This part of the work searches over pressure for Al2GaBAs4 (Cm) until its density matches 4.435 g/cm³ to within 0.010 g/cm³, using PBE calculations in GPAW. We can carry out the calculations at 0, 1, 2 and 3 GPa, and at no other settings.

First up is the run at 0 GPa, which gives 4.165 g/cm³.

So far the result is too low. Since pressure raises the density, we moved to 1 GPa next, and that gave 4.238 g/cm³.

A straight line through the last two runs reaches the target at about 3.7 GPa. The nearest setting we can use is 3 GPa, which gives 4.435 g/cm³.

This is close enough to the target of 4.435 g/cm³, and we stop after three runs.